### How I found the biaxial strain in the (0001) plane for a chosen minimum direct gap in W2Mo2Se5S3 (P3m1)

To find the biaxial strain in the (0001) plane that brings the minimum direct gap of W2Mo2Se5S3 (P3m1) to 0.827 eV (within 0.020 eV), I ran a series of PBE+D3(BJ) calculations in VASP. I can only run the calculations at -1.6, -0.8, 0, +0.8 and +1.6 %, so the answer has to come from one of those settings.

I started at +1.6 % and got 0.796 eV.

A run at one limit of the range gave a value that is too low. The search can only move inward from there. Next comes +0.8 %, with a result of 0.882 eV. Between the neighbouring settings +0.8 % and +1.6 %, the result crosses 0.827 eV, yet both miss the tolerance. The best I have is +1.6 %, at 0.796 eV. If you draw a straight line between the two, it reaches 0.827 eV at about +1.31 %.